## Screening crystals that contain magnesium for a given band gap

Among 10 crystals that contain magnesium, we look for one with a band gap of 6.0 eV, within 0.2 eV. Each candidate is calculated in turn with PBE0 in VASP 6.6.1. Each crystal structure had been relaxed with r2SCAN beforehand. Each candidate's mean atomic mass is already available, as listed here.

| candidate | structure | mean atomic mass (u) |
|---|---|---|
| MgSc4ZnO8 | F-43m | 28.39 |
| Mg4Te3Se | P-43m | 69.87 |
| MgGeAs2 | I-42d | 61.69 |
| Mg3ZnTe4 | P-43m | 81.09 |
| Mg2Si | antifluorite | 25.56 |
| MgSn2PbTe4 | P2/m | 122.42 |
| Sr2MgWO6 | P4/mcc | 47.94 |
| MgTiO3 | P4mm | 24.03 |
| MgZn4S5 | R3m | 44.61 |
| Mg2ZnCd2HgTe6 | P1 | 108.75 |

The choice of candidate follows a pattern seen earlier for crystals that contain magnesium. Where the mean atomic mass is higher, the band gap is mostly smaller.

The calculation for Mg3ZnTe4, the first candidate, gives 3.4 eV.

The last value is too low. A lower mean atomic mass points to MgSc4ZnO8, at 28.39 u, which gives 6.1 eV.

With a value this close to the target of 6.0 eV, this crystal is the answer, found after two runs.